## Search over share of W replaced by Mo for a target lattice parameter c in TiWCN (P3m1)

Using MACE 0.3.16 with MACE-MPA-0, we locate the share of W replaced by Mo at which TiWCN (P3m1) reaches a lattice parameter c of 5.511 Å to within 0.001 Å. The available settings are limited to 0, 25, 50, 75 and 100 %.

At 100 %, the first calculation yields 5.506 Å.

The result at the extreme setting lies below the target, which leaves settings on a single side. Of these, 75 % is the next to run, and it returns 5.511 Å. This value is within the tolerance, which ends the search.